The aim is to identify the biaxial strain in the (001) plane for which LaAlO3 (cubic perovskite) exhibits a mean nearest-neighbour distance of 2.0561 Å within 0.0005 Å. The calculations employ PET-OMat-S as implemented in UPET. In the present work, only the settings -0.5, 0, +0.5 and +1 % were accessible to calculation.

We begin at 0 %, which gives 2.0629 Å.

The current value is too high. As stretching a crystal usually moves its atoms apart, the appropriate next setting is −0.5 %, for which the calculation returned 2.0559 Å. The result agrees with the target of 2.0561 Å within the tolerance, which concludes the search.